The question is at which strain along [110] under uniaxial stress the uniaxial stress of GaP (zinc blende) reaches -3.24 GPa, within 0.30 GPa. I answer it with r2SCAN0 calculations in VASP 6.6.1. The protocol allows runs at -2, -1, +1 and +2 % and at no other settings.

The first run, at +1 %, gives 1.57 GPa.

So far the value is too high. It is known that more stretching needs more tensile stress. I therefore choose -2 % as the next setting and obtain -3.34 GPa. With this the target is met, and I close the search after two runs.